This brief looks for the biaxial strain in the (001) plane at which In5As3N2 (C2) has a volume per atom of 21.467 Å³, to within 0.020 Å³. The calculations use LDA and are run with SIESTA 5.4.2. For reference, the available settings are -1.5, -1, -0.5 and 0 %, and no others.

At 0 %, the first calculation yields 21.808 Å³.

The current value is too high. From physics, stretching a crystal usually gives it more volume, so the search steps to -0.5 %. This gives 21.697 Å³.

From the last two runs, a linear estimate gives roughly -1.54 %. The next run is at -1.5 %, the nearest available setting, with a result of 21.473 Å³.

With this, the target of 21.467 Å³ is reached within the tolerance, and no further runs are needed.